**Tuning the lattice parameter c of BaZrPb2Se7 (Imma) through the pressure**

Using PBEsol in GPAW, we determine the pressure at which BaZrPb2Se7 (Imma) attains a lattice parameter c of 15.86 Å, to within 0.01 Å. We compute this quantity only at 0, 1.5, 3 and 4.5 GPa.

The search begins at 0 GPa, which yields 15.96 Å. With the current value too high, we turn to 1.5 GPa, because pressure usually shortens the lattice parameters. This run yields 15.87 Å. With this value inside the tolerance around the target of 15.86 Å, the search concludes.